This section determines the pressure for which MgSiN2 (I-42d) attains a mean nearest-neighbour distance of 1.8183 Å, to within 0.0010 Å, using LAK calculations in VASP. Runs can be carried out only at 0, 2.5, 5 and 7.5 GPa, so the answer has to be found among these settings.

As a starting point, a run at 0 GPa yields 1.8376 Å.

So far the value is too high. Since pressure usually brings the atoms closer together, the next setting should lie on the side that corrects this, and 5 GPa was chosen. It gave 1.8240 Å.

By a linear estimate from the two most recent runs, the target lies at about 7.1 GPa. The calculation at the nearest available setting, 7.5 GPa, gives 1.8177 Å.

This result lies close enough to the target, so no further runs are needed.

Each of the runs mentioned above is listed in the table that follows, in the order of calculation.

```
pressure (GPa)  mean nearest-neighbour distance (Å)
0                                            1.8376
5                                            1.8240
7.5                                          1.8177
```